At which biaxial strain in the (001) plane does the mean nearest-neighbour distance of Mg3MnTe4 (P-4m2) come to 2.8100 Å, within 0.0007 Å? Calculations with MACE-MPA-0, run in MACE 0.3.16, are used to settle this. Calculations are limited to a fixed set of settings, namely 0, +0.75, +1.5 and +2.25 %.

At 0 %, the starting point, the result is 2.8009 Å. The latest result is too low. The next setting is taken from the side indicated by the fact that stretching a crystal usually moves its atoms apart, so the search proceeds to +0.75 %, where the value is 2.8053 Å.

Following a straight line through the previous two runs, the target should lie near +1.55 %. The nearest setting that can be used is +1.5 %, and it yields 2.8097 Å. This meets the target within the allowed tolerance, and the search ends with three runs in total.